## Tuning the shortest interatomic distance of Ni2Ge (P6_3/mmc) through the biaxial strain in the plane normal to [001]

Our task concerns Ni2Ge (P6_3/mmc). We look for the biaxial strain in the plane normal to [001] at which its shortest interatomic distance is 2.331 Å, within 0.008 Å. The calculations use r2SCAN and run in the unnamed code. Only the following settings can be chosen for a run: -3.62, 0, +1.53 and +3.17 %.

Let us start with 0 %. The result is 2.298 Å. The current value is too low. Here the physics helps, since stretching a crystal usually moves its atoms apart. The next setting is therefore +1.53 %. It gives 2.333 Å. This is within the tolerance. So the search stops here.